The question for this entry: at which strain along [1-100] under uniaxial stress does the volume per atom of SnS2 (R-3m) reach 23.770 Å³, within 0.020 Å³? We answer it with rVV10 calculations in the unnamed plane-wave code. The setup allows runs at 0, +1.5, +3 and +4.5 % and at nothing in between.

A first calculation at 0 % yields 23.620 Å³. Our last value was too low, and since stretching a crystal usually gives it more volume, we know where to look next. The run at +1.5 % gives 23.760 Å³. That is within the tolerance, so the search ends here.